# Searching crystals that contain boron for a target effective electron mass

One at a time, 12 crystals that contain boron are calculated with r2SCAN in VASP until one reaches an effective electron mass of 0.486 mₑ, within 0.008 mₑ.

The table lists the minimum direct gap for each candidate, taken from earlier calculations.

| candidate | structure | minimum direct gap (eV) |
|---|---|---|
| BSb | zinc blende | 2.829 |
| YSc4BN6 | P3m1 | 1.911 |
| GaB2SbP2 | P3m1 | 0.622 |
| In2B3P2N3 | Cm | 1.058 |
| B2PN | R3m | 1.624 |
| SrAl2B2Se7 | R32 | 2.335 |
| GaB2Sb2As | Imm2 | 1.426 |
| Al2BN3 | P6_3mc | 5.138 |
| ScIn2BN4 | C2/m | 0.636 |
| B2SbAs | Cm | 0.758 |
| B6PN5 | Cm | 2.397 |
| Al3BAs2P2 | Pm | 0.976 |

Among crystals that contain boron, earlier results link a larger minimum direct gap to a larger effective electron mass in most cases. The search uses this.

Candidate one is Al3BAs2P2, at 0.360 mₑ.

This is too low, so the next candidate has a larger minimum direct gap: YSc4BN6, at 1.911 eV. It gives 0.345 mₑ.

The result for YSc4BN6 moved away from the target, against the rule of thumb, so the minimum direct gap is not all that counts. The search goes on. Since the result lies below the target, BSb comes next, with a larger minimum direct gap of 2.829 eV. Its value is 0.326 mₑ.

For BSb, the result moved away from the target. The minimum direct gap is only a rough guide, and another candidate comes next. Since the result lies below the target, Al2BN3 comes next, with a larger minimum direct gap of 5.138 eV. Its value is 0.487 mₑ.

This is the crystal the search was looking for.